## Screening films with (010) faces for a target net spin moment per atom

Here we search 9 films with (010) faces for a net spin moment per atom of 0.84 μB, allowing 0.04 μB either way. Every calculation is a WC run in SIESTA, made for one candidate before moving on. Before these calculations were made, each structure was relaxed using PBE. For each candidate the density of states near the Fermi level has been calculated before, and the values are listed in the table.

<table>
<tr><th>candidate</th><th>crystal structure</th><th>film</th><th>DOS within 0.2 eV of the Fermi level (states/eV per atom)</th></tr>
<tr><td>Fe3Co2B5(010)</td><td>–</td><td>7 Å, Co at the surface</td><td>0.842</td></tr>
<tr><td>MnCoP(010)</td><td>Pnma</td><td>6.9 Å</td><td>0.672</td></tr>
<tr><td>TiRuO4(010)</td><td>Cmmm</td><td>13.3 Å</td><td>0.587</td></tr>
<tr><td>Fe3Pd(010)</td><td>Cmmm</td><td>8.4 Å</td><td>0.788</td></tr>
<tr><td>FeCo2Pt3(010)</td><td>C2/m</td><td>3.8 Å</td><td>1.234</td></tr>
<tr><td>FeB(010)</td><td>–</td><td>7 Å, Fe at the surface</td><td>0.965</td></tr>
<tr><td>FeNiB2(010)</td><td>Amm2</td><td>8.7 Å</td><td>0.522</td></tr>
<tr><td>VWO4(010)</td><td>Cmmm</td><td>10.3 Å</td><td>0.519</td></tr>
<tr><td>TiCrO4(010)</td><td>Cmmm</td><td>13.0 Å</td><td>0.293</td></tr>
</table>

For films with (010) faces, earlier results indicate that the net spin moment per atom is mostly larger where the density of states near the Fermi level is higher. We let this steer the search. Starting with Fe3Co2B5(010), the calculation gives 0.41 μB. To bring the value up, we move to FeCo2Pt3(010), whose density of states near the Fermi level of 1.234 states/eV per atom is higher. Its result is 1.45 μB. Drawing a straight line through the two most recent results, we expect the target near a density of states near the Fermi level of 1.004 states/eV per atom. The closest remaining candidate is FeB(010), at 0.965 states/eV per atom, which yields 0.70 μB. Taking the results so far together with the rule that has guided the search, the crystal we are looking for should have a density of states near the Fermi level between 0.965 states/eV per atom and 1.234 states/eV per atom. None of the candidates not yet tried falls within that range, so the search ends here. The closest result was that of FeB(010), at 0.70 μB.